I looked for the biaxial strain in the (10-10) plane at which Ni (hcp) has a maximum zone-centre phonon frequency without LO shift of 324 cm⁻¹, within 2 cm⁻¹. The runs used MEAM in LAMMPS. The calculations can only be done at -3, -2, -1 and 0 %, so those are the values to pick from.

The starting point was 0 %, which gave 310 cm⁻¹.

The value from the first run was too low, and that run already used an extreme setting. So the search can only go one way. -1 % comes next and gives 323 cm⁻¹. This lies within the tolerance of the target. The search took two runs.